# Finding a crystal with a given mean nearest-neighbour distance among crystals that contain indium

The task: find one of 10 crystals that contain indium whose mean nearest-neighbour distance is 2.755 Å, within 0.050 Å. We calculate candidates one by one with PBE+D3(BJ) in VASP 6.6.1.

For all candidates the mean atomic mass is known in advance. Here it is:

\begin{tabular}{lr}
\hline
candidate & mean atomic mass (u) \\
\hline
InB5P6 (Amm2) & 30 \\
ScIn2AsP2 (P-6m2) & 69 \\
InB5P2N4 (Cm) & 24 \\
InSb3Te4Se2 (R3m) & 115 \\
GaInTe2 (P-3m1) & 110 \\
In2Cu2Au3SnBi (P3m1) & 142 \\
Ga2InAs2N (P3m1) & 70 \\
InSbTe3 (Cm) & 124 \\
Al2InBN4 (Amm2) & 29 \\
InBiSe3 (P2\_1/m) & 112 \\
\hline
\end{tabular}

We draw on earlier results for crystals that contain indium. In these, a higher mean atomic mass mostly means a larger mean nearest-neighbour distance. That steers the choice. The first candidate is Al2InBN4. Its mean nearest-neighbour distance comes out as 1.723 Å. Too low. InSb3Te4Se2 has a higher mean atomic mass, 115 u. Its result is 2.934 Å. We draw a straight line through the last two points. It predicts the target near a mean atomic mass of 102 u. The closest remaining candidate is GaInTe2 (110 u). Its result is 2.696 Å. This is too low. So we pick a crystal with a higher mean atomic mass: InBiSe3, with 112 u. It gives 2.775 Å. This is the crystal we are looking for, so the search ends.